Search among crystals of space group R3m for a target bulk modulus

Target: a bulk modulus of 238 GPa, within 7 GPa. Candidates: 10 crystals of space group R3m. Method: SevenNet-l3i5 in SevenNet, one candidate per run.

Each candidate has a volume per atom from earlier calculations. These are listed below.

```json
[
  {"candidate": "In7As3P4", "volume per atom (Å³)": 27.767},
  {"candidate": "CdGeAsP", "volume per atom (Å³)": 25.664},
  {"candidate": "TaNb3Co8", "volume per atom (Å³)": 12.766},
  {"candidate": "Co2Ni2Pt", "volume per atom (Å³)": 12.070},
  {"candidate": "TiWN", "volume per atom (Å³)": 11.946},
  {"candidate": "MgCd3Se3S", "volume per atom (Å³)": 28.256},
  {"candidate": "Zn3CdSe3S", "volume per atom (Å³)": 24.236},
  {"candidate": "GePb2C", "volume per atom (Å³)": 26.242},
  {"candidate": "MgZn3Se2S2", "volume per atom (Å³)": 22.650},
  {"candidate": "AlGa4AsP4", "volume per atom (Å³)": 21.312}
]
```

Earlier results for crystals of space group R3m show that those with a larger volume per atom mostly have a lower bulk modulus. This guides the choice of candidates.

First, CdGeAsP is calculated. Result: 46 GPa.

This is too low, so the next candidate has a smaller volume per atom: TiWN, with 11.946 Å³. It gives 236 GPa.

With this result inside the tolerance, the crystal is identified and the search is complete after two runs.